Let us find, among 11 crystals of space group Cm, one whose effective hole mass is 0.31 mₑ within 0.04 mₑ. We calculate the candidates one by one with r2SCAN in VASP. The structures used here were relaxed beforehand with PBE.

Earlier calculations give the band gap for each candidate, as listed here.

| candidate | band gap (eV) |
|---|---|
| GeSnTeS | 0.57 |
| ScBN2 | 0.91 |
| Al12Sb3As8P | 1.58 |
| Mg2Cd6Se5S3 | 1.40 |
| K8Ag2Au2Bi3Sb | 1.29 |
| Al2GaIn2Sb5 | 0.54 |
| Si13Ge3 | 0.71 |
| Y2GaInN4 | 1.21 |
| Mg3Sn2PbSe3S3 | 0.81 |
| ZrTi5N4O6 | 1.98 |
| In2GeSnO7 | 2.09 |

To choose the next candidate, we use a trend from earlier results for crystals of space group Cm: where the band gap is larger, the effective hole mass is mostly larger too. First up is K8Ag2Au2Bi3Sb, with a result of 1.24 mₑ. Since the result exceeds the target, the next candidate has a smaller band gap. This is Al2GaIn2Sb5 (0.54 eV), which gives 0.09 mₑ. From the last two results, a straight line points to a band gap of about 0.68 eV. Among those left, Si13Ge3 is closest with 0.71 eV. The calculation gives 0.20 mₑ. The last two results define a straight line that meets the target at a band gap of around 0.88 eV. The nearest remaining crystal is ScBN2 (0.91 eV), which gives 1.05 mₑ. A linear estimate from the last two results suggests a band gap of roughly 0.74 eV. We take Mg3Sn2PbSe3S3, whose band gap of 0.81 eV is nearest, and get 0.31 mₑ. This crystal meets the target, and we have found it after five runs.